The task is to find the pressure that gives Cd2Cu2N (P4/mmm) a lattice parameter c of 4.7919 Å, to within 0.0200 Å. The runs use PET-MAD-S 1.6 in UPET 0.3.1. Calculations are available only at the following settings: 0, 1.5, 3 and 6 GPa.

Starting at 3 GPa, the run gives 4.8377 Å.

The value so far is too high. Since pressure usually shortens the lattice parameters, the next run moves to 6 GPa, which gives 4.7222 Å. No available setting reaches the tolerance. The results for 3 GPa and 6 GPa, which are neighbours, lie on either side of the target of 4.7919 Å. Choosing the closer one gives 3 GPa with 4.8377 Å. On a straight line between them the target lies at about 4.2 GPa.